Using VASP with r2SCAN, candidates from 12 crystals of space group R3m that contain phosphorus are calculated one by one until one has a band gap of 1.71 eV within 0.07 eV.

Earlier calculations give the formation energy of each candidate:

| candidate | formation energy (eV/atom) |
|---|---|
| SrPH | -0.90 |
| Al7As5P2 | -0.66 |
| CsScPBr | -1.47 |
| Al5AsP3N | -0.67 |
| In5Sb2P3 | -0.26 |
| Al4Sb2PN | -0.24 |
| Ag6SbPTe6 | -0.04 |
| Al2AsP | -0.68 |
| Al5SbAsP3 | -0.57 |
| In5AsP3N | -0.20 |
| In4BiSbP2 | -0.18 |
| Ga5AsP3N | -0.36 |

For crystals of space group R3m that contain phosphorus, a higher formation energy has mostly gone with a smaller band gap in earlier results. The choice is guided by that.

For In5Sb2P3, the first candidate, the band gap is 0.00 eV. Too low. Turning to a lower formation energy, the next candidate is CsScPBr (-1.47 eV/atom), which gives 2.07 eV. Above target, so the search moves to a higher formation energy: Al2AsP at -0.68 eV/atom gives 1.72 eV. With a result matching 1.71 eV, this crystal is the one looked for. It took three runs.